Aim: find among 12 crystals that contain barium one whose minimum direct gap is 1.223 eV, within 0.100 eV. Candidates are run one by one with r2SCAN+SOC in the unnamed plane-wave code. The table below gives the mean nearest-neighbour distance of every candidate, taken from earlier calculations.

| candidate | structure | mean nearest-neighbour distance (Å) |
|---|---|---|
| BaTiO3 | P4mm | 2.085 |
| BaCaTi2O6 | Fm-3m | 2.127 |
| Ba2ZrTiO6 | P4/mmm | 2.185 |
| BaHf2PbO6 | P4/mmm | 2.248 |
| BaAgP | P6_3/mmc | 2.875 |
| BaMoO4 | I4_1/a | 1.935 |
| Ba2ZrSnO6 | Fm-3m | 2.248 |
| BaTiO3 | R-3 | 2.047 |
| Ba3ZnN2O | P4/mmm | 2.283 |
| Ba2CaTeO6 | Fm-3m | 2.174 |
| Ba2HfPbO6 | P4/mmm | 2.270 |
| BaSrHfSnO6 | Pmmm | 2.224 |

Among crystals that contain barium, a larger mean nearest-neighbour distance has mostly gone with a smaller minimum direct gap in earlier results. The search uses this as a guide.

1. The calculation for BaCaTi2O6, the first candidate, gives 2.226 eV.
2. Since that is too high, Ba3ZnN2O is run next for its larger mean nearest-neighbour distance (2.283 Å). It gives 0.588 eV.
3. Linear estimate from the last two results: a mean nearest-neighbour distance of about 2.223 Å. The closest remaining candidate is BaSrHfSnO6, at 2.224 Å, which gives 4.360 eV.
4. By a linear estimate the target sits at a mean nearest-neighbour distance of about 2.273 Å, so the next candidate is Ba2HfPbO6, with 2.270 Å, the nearest of those left. Result: 1.165 eV.

This crystal meets the target of 1.223 eV, so no further candidates need checking.